Exercise: which of 10 crystals of the NiAs type has a degree of spin polarisation near the Fermi level of 18.60 %, within 2.00 %? The degree of spin polarisation near the Fermi level is calculated with PBEsol in FLEUR MaX-R8.1, one candidate at a time. The structures used here come from an earlier relaxation with PBE. The table lists the known mean atomic mass of each candidate.

```
candidate  mean atomic mass (u)
VSe                          65
MnAs                         65
MnP                          43
CrAs                         63
CrTe                         90
FeAs                         65
MnSb                         88
FeSi                         42
FeSe                         67
ErS                         100
```

What do earlier results tell us? For crystals of the NiAs type, the degree of spin polarisation near the Fermi level is mostly higher when the mean atomic mass is higher. We pick candidates with this in mind.

Start with FeAs. Its degree of spin polarisation near the Fermi level is 36.81 %. The result lies above the target. So we turn to MnP, which has a lower mean atomic mass of 43 u. Its value is 20.00 %. This crystal meets the target of 18.60 %. We stop after two runs.